Calculations with PBEsol in VASP 6.6.1 were used to determine the strain along [0001] under uniaxial stress at which Cd6TeSe3S2 (P31m) attains a band gap of 0.678 eV, within 0.006 eV. Only the settings -1.2, 0, +1.2 and +2.4 % are accessible in the present set of runs.

A first calculation at 0 % results in 0.721 eV.
Being too high, the result alone does not indicate the way to go, so we tried +1.2 % next and obtained 0.678 eV.
No further settings were tried, as this value falls within the tolerance. The search thus required two runs.